# Screening of crystals that contain copper for a prescribed longitudinal speed of sound

Which of 15 crystals that contain copper has a longitudinal speed of sound of 3.76 km/s, within 0.10 km/s? Candidates are calculated one after another with SevenNet-l3i5 in SevenNet.

Known values of the mean atomic mass for all candidates are as follows.

\begin{tabular}{lrr}
\hline
candidate & structure & mean atomic mass (u) \\
\hline
Cu2HgSnTe4 & Ama2 & 119.60 \\
VCr4CuS8 & F-43m & 41.35 \\
MgZn2CuO4 & P3m1 & 35.33 \\
CoNiCu2 & P4mm & 61.18 \\
AlNi2Cu3AgSn & Pmm2 & 70.20 \\
AlCuTe2 & R-3m & 86.43 \\
InCu2Ag & Pm & 87.45 \\
ZnCuO2 & P4/mmm & 40.23 \\
Al5CuIr & Cm & 55.81 \\
TlCu3O2 & R-3m & 71.17 \\
Al5Ni2Cu2Pt & P3m1 & 57.45 \\
GaCuO2 & P3m1 & 41.32 \\
CoNiCuGe2 & Pm & 65.29 \\
Cu4AgAu3Sn4 & Amm2 & 118.98 \\
CuGeP2 & I-42d & 49.53 \\
\hline
\end{tabular}

Among crystals that contain copper, a higher mean atomic mass has mostly been found together with a lower longitudinal speed of sound in earlier calculations, and the search is guided accordingly.

Cu2HgSnTe4 is calculated first, giving 3.06 km/s. This is too low, so a crystal with a lower mean atomic mass is taken next: InCu2Ag, with 87.45 u. It gives 3.70 km/s. This crystal is therefore the one that was sought, and the search ends.